Search over biaxial strain in the (001) plane for a target strain normal to the plane of TaNbN2 (Imm2)

The aim was to find the biaxial strain in the (001) plane at which the strain normal to the plane of TaNbN2 (Imm2) reached -0.7 %, within 0.1 %. Each run was a PBEsol calculation in Quantum ESPRESSO. No runs were possible at settings other than -3, -1.5, +1.5 and +3 %.

A first run was made at +3 %, giving -1.3 %.
The value so far was too low. Since a crystal that is stretched in a plane usually gets thinner across it, the next run used +1.5 %, which gave -0.7 %.
Since this lay within the tolerance, the search was complete.